Our task is to find the biaxial strain in the (001) plane at which NbAlO4 (Pbcn) has a density of 4.897 g/cm³, within 0.010 g/cm³. Calculations with SevenNet-0, run in SevenNet 0.13.0, will answer it. Only the settings -2.4, -1.2, 0, +1.2 and +2.4 % are open to calculation, and no values in between can be tried.

Our first calculation is made at +2.4 %. It gives 4.779 g/cm³.

So far the value is too low. Physics gives a clear hint here: stretching a crystal usually lowers its density. Following that hint, we move to 0 % and obtain 4.899 g/cm³.

This result lies within the tolerance, which completes the search.